For 10 crystals that contain aluminium, PW91 calculations in FLEUR determine the minimum direct gap one crystal at a time until one matches 2.317 eV within 0.090 eV. Before these calculations, we relax all crystal structures with PBEsol.

The table below lists the mean atomic mass of each candidate, which is already known.

```
candidate  structure  mean atomic mass (u)
AlBN2           P3m1                    16
Al2InP3         Imm2                    44
AlIn2Sb3       I-4m2                   104
GaAl3N4         P3m1                    26
NbAlO4         P-4m2                    31
AlAs        wurtzite                    51
LuScAl2O6      Fm-3m                    37
AlInAsP         Pmm2                    62
Sc3AlN4         R-3m                    27
ScAl2N3        I-4m2                    23
```

In earlier results, crystals that contain aluminium whose mean atomic mass is higher mostly show a minimum direct gap that is smaller. The choice of candidates relies on this.

Al2InP3 comes first and gives a minimum direct gap of 1.674 eV. Too low, so we choose NbAlO4, whose mean atomic mass is lower at 31 u. Its result is 2.286 eV. With this result inside the tolerance, the search is complete.